### Screening films that contain chlorine for a crystal with a given ionisation energy

Among 15 films that contain chlorine, we look for an ionisation energy of 7.16 eV, within 0.07 eV, by computing one candidate at a time with PBEsol in GPAW.

For each candidate, the band gap is known from earlier calculations, as the following table shows.

| candidate | crystal structure | film | band gap (eV) |
|---|---|---|---|
| Hg2P3Cl(001) | C2/c | 3.7 Å | 1.89 |
| Cs2HfCl6(110) | Fm-3m | 10.9 Å | 3.98 |
| ZnCl2(100) | Pna2_1 | 6.4 Å | 4.38 |
| Rb2TiCl6(111) | Fm-3m | 17.1 Å | 2.17 |
| NaAgBrCl(11-20) | R3m | 6.1 Å | 2.48 |
| Sr2Ca2H7Cl(010) | – | 14 Å, Cl at the surface | 2.96 |
| NaCl(001) | rock salt | 14.0 Å | 5.04 |
| Li2BrCl(11-20) | P3m1 | 12.0 Å | 5.17 |
| CuCl(11-20) | wurtzite | 5.6 Å | 2.09 |
| CsRbCl2(10-10) | P-3m1 | 8.0 Å | 4.56 |
| Ag2BrCl(11-20) | R-3m | 5.9 Å | 0.58 |
| KCl(110) | rock salt | 13.3 Å | 4.47 |
| BaCSNCl(010) | P2_1/m | 4.6 Å | 4.14 |
| AgCl(001) | – | 8 Å, Ag at the surface | 0.94 |
| Rb2PdCl6(111) | Fm-3m | 22.7 Å | 1.24 |

The choice follows a trend from earlier results: among films that contain chlorine, a larger band gap mostly comes with a higher ionisation energy.

For AgCl(001), the first candidate, the calculation gives 5.37 eV.

The result lies below the target, which points to CsRbCl2(10-10) with its larger band gap of 4.56 eV. It yields 6.27 eV.

To bring the value up, we move to Li2BrCl(11-20), which has a larger band gap (5.17 eV). Its result is 7.18 eV.

This crystal is therefore the one we look for, and the search ends.